Task: which of 14 crystals of three elements has a maximum zone-centre phonon frequency without LO shift of 611.9 cm⁻¹, within 20.0 cm⁻¹? We calculate the maximum zone-centre phonon frequency without LO shift with PET-MAD-S 1.6+D3(BJ) in UPET, one candidate at a time. The table below shows the volume per atom for each candidate. These values come from earlier calculations.

| candidate | structure | volume per atom (Å³) |
|---|---|---|
| Al3Ga5S8 | P3m1 | 21.5 |
| K4ZnAs2 | R-3m | 35.2 |
| Ga2SeS | R3m | 22.8 |
| Sb4TeSe5 | Cm | 28.1 |
| SnPb3I8 | P2/m | 42.2 |
| GaInP2 | P3m1 | 22.6 |
| CuAgBr2 | P-4m2 | 24.2 |
| MoSnS4 | I-4 | 27.5 |
| Zn2Cd3Te5 | R3m | 31.8 |
| Sn2AsP | R3m | 31.5 |
| ZnSnSe2 | R3m | 27.3 |
| MoTeSe | Pmn2_1 | 24.0 |
| Ga3In2N5 | C2 | 12.8 |
| CdHgBr4 | P-4m2 | 32.7 |

Earlier results for crystals of three elements show a pattern. Those with a larger volume per atom mostly have a lower maximum zone-centre phonon frequency without LO shift. This guides our choice.

1. The search begins with Sn2AsP, which gives 367.7 cm⁻¹.
2. This is too low. So we pick a crystal with a smaller volume per atom: Al3Ga5S8, with 21.5 Å³. It gives 444.8 cm⁻¹.
3. Too low. We move to a smaller volume per atom and choose Ga3In2N5, whose volume per atom is 12.8 Å³. The result is 658.7 cm⁻¹.

After three runs, no crystal was found. The results point to a volume per atom from 12.8 Å³ to 21.5 Å³. None of the remaining candidates falls in this window. Ga3In2N5 came closest, at 658.7 cm⁻¹.